**Pressure as a control on the maximum zone-centre phonon frequency without LO shift of B2PN (Cmm2)**

The task was to find the pressure that brought the maximum zone-centre phonon frequency without LO shift of B2PN (Cmm2) to 1220 cm⁻¹, within 2 cm⁻¹. Calculations were done with GFN1-xTB in tblite 0.8.0. The search was limited to the settings for which runs were possible, namely 0, 1.5, 3, 4.5 and 6 GPa.

Starting at 0 GPa, we obtained 1184 cm⁻¹. With the first run at one end of the range and its value too low, the remaining settings all lay on one side. We ran 3 GPa next and obtained 1203 cm⁻¹. A linear estimate from the last two runs put the target near 5.7 GPa, so we ran at 6 GPa, the closest setting available. It gave 1219 cm⁻¹. That result lay close enough to the target of 1220 cm⁻¹, so no further runs were made.